The aim is to find which of 14 crystals that contain sulfur has a density of 7.3 g/cm³, within 0.2 g/cm³. The density is calculated for one candidate at a time with PBE in CP2K.

Known values of mean atomic mass for all candidates are listed here.

| candidate | mean atomic mass (u) |
|---|---|
| Zn2TeS (P-4m2) | 72.60 |
| Zn2SeS (P6_3mc) | 60.45 |
| Ge4SeS3 (C2/m) | 58.21 |
| MgZn2S3 (I-4m2) | 41.87 |
| HgSn3S4 (R-3m) | 85.62 |
| Pb4Se3S (Pm-3m) | 137.22 |
| WS2 (Fd-3m) | 82.65 |
| ZnGa2S4 (I-4) | 47.58 |
| TaNbS5 (Imma) | 62.02 |
| TiS (R-3m) | 39.96 |
| PbS (NiAs type) | 119.63 |
| ZrMoS5 (I4mm) | 49.64 |
| ZnCdSeS (Pmm2) | 72.21 |
| Hg2TeS (R-3m) | 140.21 |

In earlier results for crystals that contain sulfur, the mean atomic mass and the density mostly rise together: a higher mean atomic mass comes with a higher density. This is used to select candidates. The first candidate is ZnCdSeS, with a density of 4.8 g/cm³. To bring the value up, PbS is calculated next, with a higher mean atomic mass of 119.63 u. It yields 7.2 g/cm³. This is within the tolerance. The search ends after two runs with this crystal.